For HfSiGe2O8 (Cmmm), the volume per atom is to reach 10.046 Å³, within 0.020 Å³. The strain along [010] under uniaxial stress needed for this is found with PBEsol calculations in VASP. Runs are available only at 0, +1.2, +2.4 and +3.6 %.

The first run, at +2.4 %, gives 9.948 Å³. The next run uses +3.6 % and gives 10.052 Å³. This choice follows from the last result, which was too low, and from the fact that stretching a crystal usually gives it more volume.

This lies close enough to the target of 10.046 Å³. The search stops after two runs. Between the runs, an interpolation gives +3.53 % as the setting for exactly 10.046 Å³.